Which of 11 films with (101) faces has a work function of 4.466 eV, within 0.040 eV? The work function is calculated with LDA in CP2K, one candidate at a time. The candidates and their mean nearest-neighbour distances, as obtained in earlier calculations:

```
candidate	crystal structure	film	mean nearest-neighbour distance (Å)
Cu3SeO2(101)	–	8 Å, Se at the surface	1.958
ScCo2Sn3(101)	–	8 Å, Sc at the surface	2.526
Co2SiSn3(101)	–	8 Å, Si at the surface	2.427
CuO(101)	–	8 Å, O at the surface	1.852
TlNi2TeS(101)	–	7 Å, Te at the surface	2.347
ZrGeSb(101)	P4/nmm	3.5 Å	2.640
Cu3SO2(101)	–	8 Å, S at the surface	1.934
CoNiSi4(101)	P4/mmm	9.2 Å	2.271
CoSn2(101)	–	8 Å, Sn at the surface	2.562
TlNi2S2(101)	I4/mmm	10.7 Å	2.299
Co2Sn3Bi(101)	–	8 Å, Bi at the surface	2.582
```

Guide for the choice: in earlier results for films with (101) faces, the work function was mostly smaller where the mean nearest-neighbour distance was larger.

We start with CoSn2(101) and obtain 4.608 eV.

Too high, so next comes a crystal with a larger mean nearest-neighbour distance: ZrGeSb(101), at 2.640 Å. It gives 4.490 eV.

This is the crystal that was looked for. Total: two runs.